This search looks for the strain along [1-100] under uniaxial stress at which the band gap of TiHgO3 (R-3c) hits 1.425 eV to within 0.004 eV, using PBEsol as implemented in VASP. Only -2, -1, 0, +1 and +2 % are available as settings for a run.

We start at 0 % and get 1.408 eV. That is too low, and a single run does not tell us which way to go, so we make a second run at -2 %. It gives 1.437 eV. Fitting a straight line to the last two runs gives an estimate of about -1.2 %. We take -1 %, as close as we can get, and obtain 1.426 eV. That is close enough to 1.425 eV to count, so the search ends after three runs.